The aim is to find the pressure at which Si3N4 (Fd-3m) has a volume per atom of 8.44 Å³ to within 0.02 Å³. Each run is a PET-OMat-S calculation in UPET. Runs are restricted to 0, 4, 8 and 16 GPa, with no intermediate settings possible.

At 16 GPa, the first calculation yields 8.04 Å³. The current value is too low. It is known that pressure lowers the volume per atom. Accordingly, 4 GPa comes next and yields 8.33 Å³. A linear estimate from the last two points gives about -0.6 GPa. The closest setting available, 0 GPa, gives 8.43 Å³. The tolerance is met, and the search concludes.

The table gives every run in the order of execution.

```json
[
  {"pressure (GPa)": 16, "volume per atom (Å³)": 8.04},
  {"pressure (GPa)": 4, "volume per atom (Å³)": 8.33},
  {"pressure (GPa)": 0, "volume per atom (Å³)": 8.43}
]
```